# Finding the biaxial strain in the (100) plane that gives Fe4Ge7Sn (Amm2) a chosen density

Calculations with PBEsol in GPAW are used to find out at which biaxial strain in the (100) plane the density of Fe4Ge7Sn (Amm2) equals 8.195 g/cm³, within 0.020 g/cm³. Only the following settings are available for runs: -2, -1, 0, +1 and +2 %.

At +2 %, the starting point, the result is 7.958 g/cm³. At this stage the value is too low. Physics helps with the next step: stretching a crystal usually lowers its density. We therefore choose +1 %, which gives 8.081 g/cm³. A straight line through the last two runs reaches the target at about +0.1 %. The nearest available setting is 0 %, which gives 8.202 g/cm³. This result is close enough to the target of 8.195 g/cm³, and we stop here after three runs.